Volume per atom of Li (hcp) as a function of strain along [11-20] under uniaxial stress

For Li (hcp), the strain along [11-20] under uniaxial stress that gives a volume per atom of 21.33 Å³ within 0.01 Å³ is determined with MEAM, using LAMMPS 22 Jul 2025. Runs are restricted to -2, -1, 0, +1 and +2 %.

A value of 21.09 Å³ results from the initial run at −2 %. Because stretching a crystal usually gives it more volume, and the value so far is too low, the search was moved to −1 %. A value of 21.18 Å³ was found.

A linear estimate from the last two runs places the target at about +0.7 %. The run is made at +1 %, the nearest available setting, and gives 21.33 Å³. With this, 21.33 Å³ is reached within the tolerance, and no further setting is tried.